We wanted to find the biaxial strain in the (0001) plane at which BaGaAg2 (R-3m) had a mean nearest-neighbour distance of 2.8539 Å, give or take 0.0007 Å. For that we ran PBEsol in GPAW 26.7.0. Only the settings 0, +0.5, +1 and +1.5 % are admissible for the calculations.

To begin with we ran at 0 %, and the result was 2.8456 Å.
Since stretching a crystal usually moves its atoms apart, and our value was too low, we went to +1 % next. It came out at 2.8543 Å.
This was close enough to 2.8539 Å, so no further runs were needed.